This entry records a search for the share of Te replaced by S at which Sb4Te3Se3 (P2/m) has a mean nearest-neighbour distance of 2.8083 Å, to within 0.0080 Å. All runs use PBE+D3(BJ) in GPAW. No settings other than 0, 33.3, 66.7 and 100 % could be computed in this series.

A first calculation was made at 100 %. It gave 2.7414 Å. Because the first run was made at the extreme setting and its result was too low, the search can proceed in one direction only. The run at 66.7 % followed and gave 2.7673 Å. A straight line through the last two runs reaches the target at about 14 %. The nearest available setting, 0 %, gave 2.8963 Å. A linear estimate from the last two results places the target near 46 %. The run at 33.3 %, the closest setting available, gave 2.8105 Å. The target is thus met within the tolerance, and the search concludes.